Goal: find the strain along [001] under uniaxial stress at which the uniaxial stress of ZrHfSi2O8 (I-4) reaches -2.6 GPa, within 0.5 GPa. Calculations with PET-MAD-S 1.6 in UPET are used to answer this. Of all possible settings, only -2, -1, +1 and +2 % can be used in a run.

First run at -2 %: -5.9 GPa. Because more stretching needs more tensile stress, a value that is too low means stepping toward +1 %. Result: 2.7 GPa. From the last two runs, a linear estimate gives roughly -0.8 %. The closest setting that can be run is -1 %, and it yields -2.8 GPa. -1 % gives -2.8 GPa, which meets the target of -2.6 GPa. That ends the search, after three runs.

For reference, here are the runs above in the sequence they were carried out.

```
strain (%)  uniaxial stress (GPa)
-2                           -5.9
1                             2.7
-1                           -2.8
```